We look for the pressure at which Cd4SiSnO8 (P2/m) has a volume per atom of 12.13 Å³. A difference of 0.02 Å³ is allowed. The runs use LAK in VASP 6.6.1. The available settings are 0, 1.5, 3, 4.5 and 6 GPa. Runs at any other setting are not possible.

Our first calculation is at 0 GPa. It yields 12.25 Å³.

The last run gives a value that is too high. The next setting follows from the fact that pressure lowers the volume per atom. It is 1.5 GPa, and it gives 12.13 Å³. This meets the target. The search is over after two runs.